### Screening crystals with the half-Heusler structure by minimum optical phonon frequency

Our goal is a minimum optical phonon frequency of 81 cm⁻¹, within 5 cm⁻¹, among 8 crystals with the half-Heusler structure. We run r2SCAN in VASP on one candidate at a time.

For each candidate, the volume per atom is known from previous calculations:

```
candidate  volume per atom (Å³)
PtIrSi                   14.977
BaIBr                    43.927
LaPdSn                   26.928
TiCoBi                   17.899
CaAuBi                   27.551
PdMoSi                   17.146
ZrPdSn                   21.452
HfAlAu                   20.225
```

Among crystals with the half-Heusler structure, a larger volume per atom mostly goes with a lower minimum optical phonon frequency, according to earlier results. That helps us decide which candidate to try.

For PdMoSi, the first crystal we try, the result is 197 cm⁻¹. To bring the result down, we choose BaIBr, whose volume per atom of 43.927 Å³ is larger. Its result is 79 cm⁻¹. This is the one we were looking for, found after two runs.